### Target maximum zone-centre phonon frequency without LO shift in crystals of space group P-4m2

The question is which of 12 crystals of space group P-4m2 reaches a maximum zone-centre phonon frequency without LO shift of 645.46 cm⁻¹, with a tolerance of 20.00 cm⁻¹. Candidates are calculated individually with SevenNet-l3i5 in SevenNet.

Known values of mean atomic mass for all candidates are listed here.

| candidate | mean atomic mass (u) |
|---|---|
| YTaO4 | 56 |
| GaSbN2 | 55 |
| InCuSe2 | 84 |
| GaInAs2 | 84 |
| NbAlO4 | 31 |
| TiAlAs2 | 56 |
| GaInSb2 | 107 |
| YNbO4 | 41 |
| LiInSe2 | 70 |
| Hf4Ni3P8 | 76 |
| Co3Ni3Cu2 | 60 |
| Ba3Hf3Al2As2 | 115 |

The candidates are crystals of space group P-4m2. For such crystals of space group P-4m2, earlier results link a higher mean atomic mass with a lower maximum zone-centre phonon frequency without LO shift in most cases. The choice relies on this link.

1. Hf4Ni3P8 is calculated first and gives 361.55 cm⁻¹.
2. The value falls short of the target, so the search moves to a lower mean atomic mass. NbAlO4, at 31 u, gives 671.24 cm⁻¹.
3. On a linear estimate, the target corresponds to a mean atomic mass of about 35 u. Among the candidates not yet tried, YNbO4 is closest with 41 u. Its result is 635.30 cm⁻¹.

With this result the target of 645.46 cm⁻¹ is met, and the search stops after three runs.